### Finding the pressure at which Li2PdI6 (I4/mmm) has a given mean nearest-neighbour distance

Exercise: at which pressure does the mean nearest-neighbour distance of Li2PdI6 (I4/mmm) reach 2.930 Å, within 0.003 Å? We answer this with calculations using PBE in VASP 6.6.1. Only the following settings can be computed: 0, 0.5, 1 and 1.5 GPa.

Start with 0 GPa. The calculation returns 2.966 Å.

The value so far is too high. We know that pressure usually brings the atoms closer together. So the next setting is 1 GPa, on the side this points to. It gives 2.930 Å.

Done. The setting 1 GPa gives 2.930 Å, which meets the target of 2.930 Å.